A worked search: matching a target ionisation energy among films with (11-20) faces

We want to find, among 16 films with (11-20) faces, a crystal with an ionisation energy of 4.689 eV, allowing 0.080 eV either way. The ionisation energy is calculated for one candidate after another with LDA in VASP. The geometry of each crystal comes from an earlier relaxation with r2SCAN, a separate method. From earlier calculations, we already know the band gap of each candidate. They are listed here.

| candidate | crystal structure | film | band gap (eV) |
|---|---|---|---|
| KBiS2(11-20) | R-3m | 8.2 Å | 1.952 |
| MgSiN2(11-20) | R-3m | 4.2 Å | 0.500 |
| MgZnTe2(11-20) | R3m | 6.6 Å | 1.879 |
| Al2SbP(11-20) | P3m1 | 14.3 Å | 0.656 |
| NaSbO3(11-20) | R-3 | 8.0 Å | 1.895 |
| Ba2Li2CS(11-20) | P-6m2 | 8.3 Å | 0.151 |
| HgGeS(11-20) | P3m1 | 7.1 Å | 1.111 |
| CdSnAs2(11-20) | R-3m | 4.0 Å | 1.172 |
| Na2PdC2(11-20) | P-3m1 | 4.5 Å | 1.299 |
| GaInAs2(11-20) | R3m | 6.2 Å | 0.344 |
| In2AsP(11-20) | R3m | 8.5 Å | 0.949 |
| SrGaSiH(11-20) | P3m1 | 4.2 Å | 0.629 |
| Al3InBAs5(11-20) | R3m | 7.9 Å | 0.944 |
| AlGa4As5(11-20) | R3m | 8.1 Å | 0.963 |
| MgHgTe2(11-20) | R3m | 9.2 Å | 1.225 |
| MgZn2N2(11-20) | P-3m1 | 6.6 Å | 0.709 |

When we look at earlier results for films with (11-20) faces, a larger band gap tends to go with a higher ionisation energy. That gives us a sensible way to choose.

First up is Al3InBAs5(11-20), for which we obtain 5.326 eV. The result is above the target. Following the rule of thumb, we move to a smaller band gap and choose SrGaSiH(11-20) (0.629 eV), which gives 4.047 eV. A linear estimate from the last two results suggests a band gap of about 0.787 eV. Among the crystals still left, MgZn2N2(11-20) is nearest, at 0.709 eV. Its result is 4.743 eV. We are now close enough to the target of 4.689 eV, and this crystal is the one we wanted.